# Matching a target band gap within films that contain lead

Question: which of 13 films that contain lead reaches a band gap of 0.64 eV, within 0.10 eV? I answer it one calculation at a time, with PBEsol in Quantum ESPRESSO 7.5. Earlier calculations give the mean nearest-neighbour distance of each candidate:

| candidate | crystal structure | film | mean nearest-neighbour distance (Å) |
|---|---|---|---|
| SiGe2Pb(11-20) | P3m1 | 4.1 Å | 2.44 |
| BaHgPb(001) | C2/m | 12.2 Å | 3.18 |
| ZrTiPb2O6(010) | Amm2 | 16.0 Å | 2.03 |
| MgPb2(11-20) | P-6m2 | 6.9 Å | 3.09 |
| Pb6SeS5(100) | C2/m | 12.6 Å | 2.76 |
| PbF2(010) | Pnma | 5.8 Å | 2.37 |
| Pb5Se2S3(11-20) | R-3m | 4.2 Å | 2.73 |
| SnPb4Te3S2(11-20) | R-3m | 4.4 Å | 2.83 |
| SnPb2Te2Se(11-20) | P-3m1 | 8.9 Å | 2.91 |
| PdPb2(101) | I4/mcm | 4.4 Å | 2.78 |
| CdPb3Te4(100) | C2/m | 21.9 Å | 3.04 |
| Li2AgPb(110) | F-43m | 7.0 Å | 2.74 |
| BaPb3(0001) | R-3m | 14.2 Å | 3.37 |

I rely on a trend seen in earlier results for films that contain lead: a larger mean nearest-neighbour distance usually means a smaller band gap.

I begin with Pb6SeS5(100) and get a band gap of 0.91 eV.

The result is above the target, so the next pick has a larger mean nearest-neighbour distance. That is SnPb4Te3S2(11-20), with 2.83 Å, and it gives 1.23 eV.

The rule of thumb fails for SnPb4Te3S2(11-20): its result moved away from the target. The mean nearest-neighbour distance alone is not enough. I continue. Since we are above the target, we move to a larger mean nearest-neighbour distance and try CdPb3Te4(100), with a mean nearest-neighbour distance of 3.04 Å. This gives 0.57 eV.

This is the crystal I was looking for.